The band gap of SiPbP2 (P3m1) is to be brought to 0.847 eV, within 0.010 eV, by choosing the biaxial strain in the (0001) plane. Each run is an HSEsol calculation in VASP. All structures were first relaxed using PBE+D3(BJ). Calculations can only be run at the following settings: -0.8, 0, +0.8 and +1.6 %.

We start at −0.8 % and obtain 0.599 eV. Since the first run was already at an end of the range and came out too low, all remaining settings lie on one side. +0.8 % is next and gives 0.766 eV. A linear estimate from the last two runs puts the target near +1.58 %. We take the closest setting, +1.6 %, and obtain 0.844 eV. This meets the target: at +1.6 % the value is 0.844 eV, against 0.847 eV, after three runs.